Finding the share of Al replaced by Zn that gives AlGa (Aem2) the wanted mean nearest-neighbour distance

Using PET-MAD-S 1.6 in UPET, I search for the share of Al replaced by Zn at which the mean nearest-neighbour distance of AlGa (Aem2) equals 2.42 Å, within 0.01 Å. I can only run the calculation at the following settings: 0, 25, 75 and 100 %.

I begin at 0 %, which gives 2.52 Å. At the extreme setting I started from, the result was too high. With just one direction left open, 75 % is next, and it gives 2.44 Å.

From the last two runs, a straight line suggests about 94 %. I take 100 %, the nearest available setting, which gives 2.42 Å. This result lies within the tolerance of the target value, so no further run is needed.

The table below lists all the runs I have just described, in the order in which I made them.

```json
[
  {"share replaced (%)": 0, "mean nearest-neighbour distance (Å)": 2.52},
  {"share replaced (%)": 75, "mean nearest-neighbour distance (Å)": 2.44},
  {"share replaced (%)": 100, "mean nearest-neighbour distance (Å)": 2.42}
]
```